Among 13 crystals of space group R-3m, which one has a density of 8.6 g/cm³, within 0.3 g/cm³? We calculate the density one candidate at a time with OFR2 in VASP 6.6.1. Here is the mean atomic mass for each candidate, known before we start:

| candidate | mean atomic mass (u) |
|---|---|
| MgSn2Bi2 | 135.94 |
| Hf2Al3Ni | 82.77 |
| BAs | 42.87 |
| GdMg2Pt9 | 163.47 |
| BP | 20.89 |
| SrCN2 | 31.91 |
| Hf2AlC | 98.99 |
| BSb | 66.28 |
| MgSn2As2 | 82.31 |
| Ti2AlC | 33.68 |
| Hf2Al3Rh | 90.14 |
| Hf2Al3Ir | 105.02 |
| ZnCN2 | 26.35 |

Among earlier results for crystals of space group R-3m, those with a higher mean atomic mass mostly have a higher density, so that is what guides the choice here.

Our first pick is BAs. It comes out at 5.1 g/cm³. The value is too low. The next choice is therefore Hf2Al3Ni, which has a higher mean atomic mass of 82.77 u, and its result is 8.7 g/cm³. With that result, close to 8.6 g/cm³, this crystal is the one the search was looking for.